### A target band gap among crystals that contain phosphorus

We look for a crystal among 12 crystals that contain phosphorus whose band gap is 2.126 eV, to within 0.080 eV. Each candidate is calculated in turn, using HSE06+D3(BJ) in VASP. All calculations start from structures that PBE had already relaxed. The table below lists the mean atomic mass of each candidate, which is already known.

| candidate | structure | mean atomic mass (u) |
|---|---|---|
| AlIn5P6 | P3m1 | 66 |
| In5As2P3 | R3m | 82 |
| AlIn5As4P2 | Cm | 80 |
| Al2AsP | R3m | 40 |
| GaInP2 | P-4m2 | 62 |
| GaP | R-3m | 50 |
| Al4Sb2AsP | Pm | 57 |
| In6As3P2N | P31m | 82 |
| K4Ag2AsP | Amm2 | 60 |
| Al2GaAsP2 | P3m1 | 43 |
| Ga2In2AsP3 | R3m | 67 |
| InP | NiAs type | 73 |

Within crystals that contain phosphorus, the mean atomic masses and band gaps from earlier results mostly move in opposite directions. A higher mean atomic mass thus points to a smaller band gap. This guides which candidate is tried next.

Candidate one is Al2GaAsP2. Its calculated band gap is 1.901 eV.

Too low, so we move to a lower mean atomic mass. The candidate is Al2AsP, at 40 u. The calculation yields 2.118 eV.

This is the crystal that was looked for. No further candidates need to be checked.